**Finding a wanted width of the top valence band among crystals with the zinc-blende structure**

The aim is to find, among 14 crystals with the zinc-blende structure, a crystal whose width of the top valence band is 2.26 eV within 0.10 eV. We use PBEsol in the unnamed code and calculate one candidate at a time. The table below lists the shortest interatomic distance of each candidate, taken from earlier calculations.

```json
[
  {"candidate": "MgTe", "shortest distance (Å)": 2.788},
  {"candidate": "BeSe", "shortest distance (Å)": 2.221},
  {"candidate": "AlSb", "shortest distance (Å)": 2.666},
  {"candidate": "ZnSe", "shortest distance (Å)": 2.439},
  {"candidate": "AlAs", "shortest distance (Å)": 2.457},
  {"candidate": "ZnTe", "shortest distance (Å)": 2.627},
  {"candidate": "LiF", "shortest distance (Å)": 1.867},
  {"candidate": "BeTe", "shortest distance (Å)": 2.427},
  {"candidate": "CdTe", "shortest distance (Å)": 2.810},
  {"candidate": "InP", "shortest distance (Å)": 2.545},
  {"candidate": "CdS", "shortest distance (Å)": 2.522},
  {"candidate": "CsBr", "shortest distance (Å)": 3.472},
  {"candidate": "BiB", "shortest distance (Å)": 2.363},
  {"candidate": "KCl", "shortest distance (Å)": 3.010}
]
```

The choice is guided by a trend seen in earlier results for crystals with the zinc-blende structure: a larger shortest interatomic distance mostly means a smaller width of the top valence band. For AlSb, the first candidate, the width of the top valence band is 2.73 eV. This is too high, so we go to a crystal with a larger shortest interatomic distance: CdTe, whose shortest interatomic distance is 2.810 Å. It gives 2.21 eV. So this is the crystal that matches the target of 2.26 eV, and the search ends.